Which of 11 crystals of three elements has a maximum zone-centre phonon frequency without LO shift of 739.5 cm⁻¹, within 20.0 cm⁻¹? Candidates are run in turn with PBEsol in Quantum ESPRESSO 7.5.

Starting point: bulk modulus per candidate, from earlier calculations.

| candidate | bulk modulus (GPa) |
|---|---|
| SnSiO4 (I-4) | 19.56 |
| ScAgO2 (P6_3/mmc) | 137.82 |
| NaAu2N (P4/mmm) | 67.90 |
| LiZnCu2 (Heusler) | 102.63 |
| AlGa2N3 (P3m1) | 193.38 |
| Li2GaPd (F-43m) | 76.85 |
| Na3LiCl4 (P-43m) | 19.03 |
| VInC2 (P6_3mc) | 146.70 |
| SrIF (P4/nmm) | 18.53 |
| ScAuO2 (R-3m) | 150.88 |
| Ti2AsC (R-3m) | 173.15 |

For crystals of three elements, earlier results link a higher bulk modulus to a mostly higher maximum zone-centre phonon frequency without LO shift. The next candidate is chosen on that basis. First candidate: Ti2AsC. Calculated maximum zone-centre phonon frequency without LO shift: 601.4 cm⁻¹. Since the result is below target, AlGa2N3 is chosen for its higher bulk modulus of 193.38 GPa. It gives 747.4 cm⁻¹. The search ends here with this crystal. Total: two runs.